The following runs, performed with PBE in VASP, seek the biaxial strain in the (11-20) plane that brings the mean nearest-neighbour distance of GaSe (NiAs type) to 2.7974 Å, with a tolerance of 0.0010 Å. Calculations are available only at the following settings: 0, +1, +2 and +3 %.

The initial setting is 0 %, and the corresponding result is 2.7871 Å.

So far the result is too low. It is known that stretching a crystal usually moves its atoms apart. The search therefore moves to +2 %, which yields 2.8067 Å.

From the last two runs, a linear estimate puts the target at about +1.1 %. Of the settings available, +1 % lies closest, and there the result is 2.7971 Å.

This lies within the tolerance around the target of 2.7974 Å, and the search ends after three runs.